The task was to find the pressure that brought the lattice parameter a of Co4Si3Ge (R3) to 6.1955 Å, within 0.0020 Å. Calculations were done with AM05 in Quantum ESPRESSO 7.5. The search was limited to the settings for which runs were possible, namely 0, 1.5, 3 and 4.5 GPa.

Starting at 0 GPa, we obtained 6.2329 Å. So far the value had been too high. As pressure usually shortens the lattice parameters, the search continued at 3 GPa, where the result was 6.2067 Å. A straight line through the last two runs reached the target at about 4.3 GPa. The nearest available setting was 4.5 GPa, which gave 6.1943 Å. That result lay close enough to the target of 6.1955 Å, so no further runs were made.